This entry records the search for a crystal, among 11 crystals of two elements, with a minimum direct gap of 4.6 eV, within 0.2 eV. The minimum direct gap is calculated with PBEsol0 in PySCF, one candidate at a time. The calculations start from structures that had already been relaxed at the PBEsol level. The values of the mean atomic mass, known beforehand for all candidates, are given in the table below.

```
candidate,structure,mean atomic mass (u)
TiO2,I4_1/amd,27
PbTe,P6_3/mmc,167
ZnTe,zinc blende,96
LiBr,CsCl type,43
SrSe,rock salt,83
OsSi,P2_13,109
LiBr,wurtzite,43
InSb,zinc blende,118
HfO2,I4_1/amd,70
CdSe,wurtzite,96
BaTe,rock salt,132
```

The search is guided by earlier results for crystals of two elements: in these, a higher mean atomic mass is mostly accompanied by a smaller minimum direct gap.

The first candidate is LiBr (wurtzite), whose minimum direct gap comes out as 6.6 eV. Too high, so SrSe is tried next, with a higher mean atomic mass of 83 u. Its result is 4.5 eV. With this result inside the tolerance, the crystal sought has been found after two runs.